# The lattice parameter c of InBi (P4/nmm) as a function of share of Bi replaced by Sn

At which share of Bi replaced by Sn does InBi (P4/nmm) reach a lattice parameter c of 4.8404 Å, within 0.0060 Å? We answer this with PET-OMAD-S calculations in UPET 0.3.1. Any run has to use one of 0, 6.25, 12.5 and 25 %.

At 0 %, the first result is 4.8854 Å. Starting from an extreme setting left just one direction open once the first value proved too high. Next in line is 12.5 %, which yields 4.8539 Å. The step went the right way but not far enough, so we go on to 25 %. It gives 4.8248 Å. Closest to 4.8404 Å is 12.5 %, with 4.8539 Å, but it still lies outside the tolerance, as does its neighbour in the pair 12.5 % and 25 %. The target lies between their results. Drawing a straight line between them, it would be met at about 18.3 %.